**Picking one of the crystals of space group P3m1 that contain carbon by its formation energy**

Using PBEsol in VASP, I went through 15 crystals of space group P3m1 that contain carbon one at a time to find one with a formation energy of 0.746 eV/atom, allowing 0.080 eV/atom.

Earlier calculations had given the volume per atom for every candidate, listed below.

<table>
<tr><th>candidate</th><th>volume per atom (Å³)</th></tr>
<tr><td>NbVCO</td><td>9.87</td></tr>
<tr><td>SiSn3C4</td><td>14.39</td></tr>
<tr><td>NbSi3Ge2C2</td><td>14.14</td></tr>
<tr><td>GeSn5C4</td><td>18.34</td></tr>
<tr><td>Si2GeC3</td><td>10.85</td></tr>
<tr><td>HfW2CN2</td><td>10.60</td></tr>
<tr><td>Si2SnC3</td><td>12.13</td></tr>
<tr><td>NbGaGeC</td><td>15.91</td></tr>
<tr><td>Zr2Hf2CN3</td><td>11.81</td></tr>
<tr><td>ZrTaWC3</td><td>11.20</td></tr>
<tr><td>TiTa2VC2</td><td>12.67</td></tr>
<tr><td>Si4Ge2PbC3</td><td>14.92</td></tr>
<tr><td>NbSi2Ge2C</td><td>15.44</td></tr>
<tr><td>NbCrC</td><td>11.67</td></tr>
<tr><td>Si2PbC3</td><td>12.71</td></tr>
</table>

Among crystals of space group P3m1 that contain carbon, earlier results showed volume per atom and formation energy mostly rising together: a larger volume per atom usually meant a higher formation energy. This guided the choice. I started with NbGaGeC, which gave 0.509 eV/atom. That was too low, so I took a crystal with a larger volume per atom next: GeSn5C4, with a volume per atom of 18.34 Å³. It gave 0.760 eV/atom. That was within the tolerance of the target, so this crystal was the one I was looking for.